The target is a density of 10.936 g/cm³ for HfFeSe (half-Heusler), within 0.007 g/cm³. The setting to vary is the strain along [111] under uniaxial stress. Each run uses PET-OMAD-S in UPET 0.3.1. The available settings are -1.2, 0, +1.2 and +2.4 %, and no others.

The calculation at +1.2 % comes first. It gives 10.890 g/cm³. The current value is too low. Physics tells us that stretching a crystal usually lowers its density. This points to −1.2 %, which gives 10.983 g/cm³.

From the last two runs, a straight line puts the target at about 0.0 %. The nearest setting is 0 %. There we get 10.938 g/cm³. The value lies within the tolerance, so we stop.